Searching among crystals of space group Fm-3m for a crystal with a prescribed band gap

In this protocol the band gap of 10 crystals of space group Fm-3m is calculated one crystal after the other with WC in GPAW until one of them reaches 4.05 eV within 0.20 eV. For each candidate, the mean nearest-neighbour distance is already known from previous calculations, as the table shows.

```
candidate,mean nearest-neighbour distance (Å)
Sr2ZrTiO6,2.14
GeF3,1.87
Rb2KScF6,2.30
K2SnCl6,2.68
Rb2CdHgF6,2.40
PbF3,2.12
AlFe3,2.46
SnF3,2.03
SiF3,1.77
K2MoCl6,2.61
```

The choice of candidate follows a trend seen in earlier results for crystals of space group Fm-3m: where the mean nearest-neighbour distance is larger, the band gap is mostly smaller. The search starts with PbF3, whose band gap is calculated to be 1.76 eV. Since the result lies below the target, we turn to a crystal with a smaller mean nearest-neighbour distance, namely SiF3 at 1.77 Å. It gives 3.99 eV. This lies within the tolerance around the target of 4.05 eV, so this crystal is the one sought, found after two runs.